Among 12 crystals that contain lutetium, we look for one whose band gap comes to 1.6 eV, allowing 0.2 eV. The band gap is obtained with PBE in Quantum ESPRESSO, candidate by candidate.

For every candidate the formation energy is already known from earlier calculations. The table below collects these values.

```
candidate,structure,formation energy (eV/atom)
LuYTi2O6,P4/mmm,-2.890
LuTiSO6,P312,-2.158
LuSc3O6,R3,-3.542
NaLuBiI,P4/mmm,-0.878
LuY3O6,Cm,-3.522
LuAlO3,I4/mcm,-3.245
LuTaO4,P2_1,-3.236
LuAlSi2O7,C2/m,-3.033
La2LuScO6,Cm,-3.444
Lu2O3,R-3c,-3.650
LuAlGaInO6,Cm,-2.386
Na2LaLuO4,I-4m2,-2.733
```

Within crystals that contain lutetium, earlier results show the band gap mostly falling as the formation energy rises, so that a higher formation energy points to a smaller band gap. This guides the selection.

1. For LuY3O6, the first candidate, the calculation gives 4.3 eV.
2. Above the target as it is, this result calls for a crystal with a higher formation energy. The choice falls on LuAlGaInO6, with -2.386 eV/atom, which gives 2.3 eV.
3. A straight line through the last two results puts the target at a formation energy of about -1.988 eV/atom. Of the crystals left, LuTiSO6 comes nearest, at -2.158 eV/atom, and gives 0.0 eV.

No further candidate remains whose formation energy lies between -2.386 eV/atom and -2.158 eV/atom, the range in which the results so far and the rule of the search locate a crystal with 1.6 eV. The best approach to it was made by LuAlGaInO6, at 2.3 eV, and the search is concluded.